## A scan over the biaxial strain in the (10-10) plane to reach a wanted mean nearest-neighbour distance for NbVPC (P-6m2)

For NbVPC (P-6m2), we look for the biaxial strain in the (10-10) plane at which the mean nearest-neighbour distance comes to 2.196 Å within 0.002 Å. All runs use PBEsol and are done in VASP. Runs can be done at -2.4, -1.6, -0.8 and 0 %, but not at any setting in between or beyond.

The first run, at 0 %, gives 2.208 Å. The current result is too high. Given that stretching a crystal usually moves its atoms apart, the setting −1.6 % is the sensible next step, and it yields 2.187 Å. From a straight line through the two latest results, the target should be reached at about −0.91 %. Running at −0.8 %, the nearest option, gives 2.197 Å. This result is close enough, so no further runs are needed.